## Finding the biaxial strain in the (100) plane that gives AlGa2As2P (I-4m2) a chosen mean nearest-neighbour distance

At which biaxial strain in the (100) plane does the mean nearest-neighbour distance of AlGa2As2P (I-4m2) reach 2.3943 Å, within 0.0020 Å? Calculations with PBEsol in VASP answer this. Only the settings -3.6, -2.4, -1.2 and 0 % are available for runs.

The first run, at 0 %, gives 2.4116 Å. It is known that stretching a crystal usually moves its atoms apart. As the value obtained so far is too high, the search moves to -1.2 %, and the result there is 2.3945 Å. This is close enough to the target to fall within the tolerance, and the search finishes with two runs.